**Matching a required formation energy within crystals that contain tantalum**

Goal: pick, from 10 crystals that contain tantalum, a crystal with a formation energy of -2.4854 eV/atom within 0.1000 eV/atom. The formation energy comes from PBEsol runs in the unnamed plane-wave code, one candidate at a time. We have the mean atomic mass for all candidates in advance, as listed here.

| candidate | mean atomic mass (u) |
|---|---|
| Ba2TaAsO6 (Fm-3m) | 62.65 |
| TaCrN2 (R-3m) | 65.24 |
| TaCo2Cu (P4/mmm) | 90.59 |
| TiTaNbC3 (I4mm) | 59.63 |
| Ta2NbC3 (R32) | 81.81 |
| TaNbVWO8 (Imm2) | 53.05 |
| TaNb3O8 (Cmmm) | 48.97 |
| TaVB2 (P-6m2) | 63.38 |
| Ta2Ni3 (P4/nmm) | 107.60 |
| TaAlCo2 (Heusler) | 81.45 |

For crystals that contain tantalum, earlier results link a higher mean atomic mass to a higher formation energy in most cases, and the search follows this trend. Starting with TaCo2Cu, we obtain -0.1748 eV/atom. To bring the value down, we pick a crystal with a lower mean atomic mass, TaNb3O8 at 48.97 u. It gives -2.6150 eV/atom. A linear estimate places the target at about 51.18 u in mean atomic mass, so we run TaNbVWO8, whose mean atomic mass of 53.05 u is nearest. The result is -2.4461 eV/atom. That result matches the target within the tolerance, and this crystal is the one the search looks for.